Tuning the uniaxial stress of In2AsP (R3m) by strain along [0001] under uniaxial stress

The target is a uniaxial stress of 1.0 GPa for In2AsP (R3m), with a tolerance of 0.1 GPa. We vary the strain along [0001] under uniaxial stress and compute each setting with PET-MAD-S 1.6+D3(BJ) in UPET. We restrict the calculations to the settings -1, -0.5, +0.5 and +1 %, since the setup admits no others.

At -1 %, the first calculation yields -0.9 GPa. So far the value is too low. We know that more stretching needs more tensile stress. The next run therefore uses -0.5 % and returns -0.4 GPa.

A linear estimate from the last two runs places the target near +0.90 %. We run at +1 %, the closest setting available, and obtain 1.0 GPa. This is close enough to the target of 1.0 GPa, and the protocol ends after three runs.